## Searching crystals that contain oxygen for a target density

We search 12 crystals that contain oxygen for a density of 3.4 g/cm³ within 0.2 g/cm³, computing one candidate at a time with LDA in VASP.

The mean atomic mass is known for all candidates and appears in the following table.

| candidate | structure | mean atomic mass (u) |
|---|---|---|
| HfO2 | P4_2/mnm | 70.16 |
| CaMnO3 | P6_3/mmc | 28.60 |
| RbLiTa2O6 | Pmm2 | 55.03 |
| Re3MoO12 | Im-3m | 52.91 |
| MgTiO3 | P4mm | 24.03 |
| Zn3AlInO6 | R3m | 39.45 |
| VOF | P2_1/c | 28.65 |
| BaSrHf2O6 | Imm2 | 67.79 |
| CaZr2PbO6 | P4/mmm | 52.57 |
| SiGeO4 | Pmn2_1 | 27.45 |
| Na2TeH2O | Pm | 31.93 |
| WTeSe3O3 | Cmm2 | 74.54 |

We pick candidates with a simple rule that holds for crystals that contain oxygen: a higher mean atomic mass usually comes with a higher density.

1. RbLiTa2O6 comes first, with a density of 7.3 g/cm³.
2. Since the value exceeds the target, MgTiO3 comes next, with a lower mean atomic mass of 24.03 u. It gives 3.4 g/cm³.

That matches the target of 3.4 g/cm³, and the search ends after two runs.